For SrS (rock salt), the goal is an entropy at 298 K of 42 J/(K·mol of atoms) within 1 J/(K·mol of atoms), and the share of S replaced by Te that gives it is sought through PBEsol calculations in VASP. Only the settings 0, 25, 50 and 100 % were available for the runs.

The first run, at 0 %, gives 34 J/(K·mol of atoms). A value below the target came from the very first run, which used an extreme setting. Only the settings on the opposite side are left, and 50 % is tried next, giving 42 J/(K·mol of atoms). That result lies close enough to 42 J/(K·mol of atoms), so no further run is needed.